## Mean nearest-neighbour distance of AlIn2Sb2As (F222) tuned by biaxial strain in the (001) plane

Goal: a mean nearest-neighbour distance of 2.8506 Å (within 0.0020 Å) for AlIn2Sb2As (F222), to be reached by adjusting the biaxial strain in the (001) plane. All runs used PET-OMat-S in UPET 0.3.1. Only the settings -3, -1.5, 0, +1.5 and +3 % were available for runs.

First run at 0 %: 2.8410 Å. Result too low. Because stretching a crystal usually moves its atoms apart, the search moved to +3 %, which returned 2.8591 Å. A linear estimate placed the target at about +1.6 %. The run was made at +1.5 % instead, as the nearest possible setting, and gave 2.8500 Å. That met the target within the tolerance. The search was closed after three runs.

Runs, in the order made:

<table>
<tr><th>strain (%)</th><th>mean nearest-neighbour distance (Å)</th></tr>
<tr><td>0</td><td>2.8410</td></tr>
<tr><td>3</td><td>2.8591</td></tr>
<tr><td>1.5</td><td>2.8500</td></tr>
</table>